### Screening of crystals of space group I-4 by band gap

The task is to identify which of 11 crystals of space group I-4 reaches a band gap of 0.629 eV within 0.080 eV. Calculations with vdW-DF3-opt1 in Quantum ESPRESSO 7.5 treat one candidate at a time. Earlier calculations give the mean nearest-neighbour distance of each candidate, listed in the following table.

<table>
<tr><th>candidate</th><th>mean nearest-neighbour distance (Å)</th></tr>
<tr><td>CdAgAuSiSe4</td><td>2.432</td></tr>
<tr><td>Cu2ZnSnSe4</td><td>2.429</td></tr>
<tr><td>LiAgB2Te4</td><td>2.397</td></tr>
<tr><td>LiAgB2O4</td><td>1.675</td></tr>
<tr><td>ZnInCdCuS4</td><td>2.350</td></tr>
<tr><td>LiAgB2S4</td><td>2.074</td></tr>
<tr><td>LiAgB2Se4</td><td>2.197</td></tr>
<tr><td>LiCdAgSiSe4</td><td>2.408</td></tr>
<tr><td>Be2SiSnP4</td><td>2.222</td></tr>
<tr><td>CdCuAgSiSe4</td><td>2.405</td></tr>
<tr><td>Ga4SiGeSe2</td><td>2.433</td></tr>
</table>

For crystals of space group I-4, earlier results indicate that the mean nearest-neighbour distance and the band gap mostly move in opposite directions: a larger mean nearest-neighbour distance tends to accompany a smaller value of band gap. The choice of candidates follows this.

1. The calculation for LiAgB2O4, taken first, yields 2.633 eV.
2. To bring the value down, the next candidate is LiAgB2Se4, with a larger mean nearest-neighbour distance of 2.197 Å. Its result is 1.931 eV.
3. Too high a value calls for a larger mean nearest-neighbour distance, so Ga4SiGeSe2 (2.433 Å) follows. It gives 0.576 eV.

The crystal therefore meets the requirement, and no further candidate is examined.